What strain along [100] under uniaxial stress puts the volume per atom of Ba2ZrTiO6 (P4/mmm) at 13.315 Å³? Within 0.020 Å³ is good enough. We try settings one by one with LDA in VASP 6.6.1. Runs are possible at -1.2, 0, +1.2 and +2.4 %. That's the full list.

Start with +2.4 %. It comes out at 13.518 Å³.

So far the value is too high. We know that stretching a crystal usually gives it more volume. So the next setting is +1.2 %. It gives 13.434 Å³.

The straight line through the last two results reaches the target near −0.5 %. So next is 0 %, the closest we have. That gives 13.352 Å³.

We're closer, but not there yet. Keep going, to −1.2 %. That gives 13.272 Å³.

So the search ends without a match. The target is 13.315 Å³. It sits between −1.2 % and 0 %. There is no setting between those two. The best we have is 0 %, which gives 13.352 Å³. A linear estimate puts the target at about −0.6 %.